### Finding a wanted energy above the bulk among sheets that contain bromine

Among 9 sheets that contain bromine, we look for an energy above the bulk of 0.24 J/m², with a tolerance of 0.01 J/m². The energy above the bulk is calculated with PET-MAD-S 1.6+D3(BJ) in UPET 0.3.1, one crystal after another. For each candidate the mean nearest-neighbour distance is already known from earlier calculations:

| candidate | form | mean nearest-neighbour distance (Å) |
|---|---|---|
| As4P3Br3 | single layer | 2.48 |
| MoAsBr | 4 layers | 2.56 |
| BiSbBr6 | 2 layers | 2.83 |
| SbBr3 | 4 layers | 2.82 |
| WAsBr | 3 layers | 2.56 |
| TiBrN | single layer | 2.20 |
| CdBr2 | 2 layers | 2.78 |
| Sn2BrN | single layer | 2.38 |
| Zn2PBr | 3 layers | 2.35 |

Earlier results for sheets that contain bromine show that those with a larger mean nearest-neighbour distance mostly have a lower energy above the bulk. This guides the choice of candidates.

For WAsBr, the first candidate, the energy above the bulk is 0.47 J/m². This is too high, so we go to a crystal with a larger mean nearest-neighbour distance: BiSbBr6, whose mean nearest-neighbour distance is 2.83 Å. It gives 0.20 J/m². Linear estimation from the last two results points to a mean nearest-neighbour distance of about 2.79 Å. Next is CdBr2, closest at 2.78 Å, giving 0.25 J/m². So this is the crystal that matches the target of 0.24 J/m², and the search ends.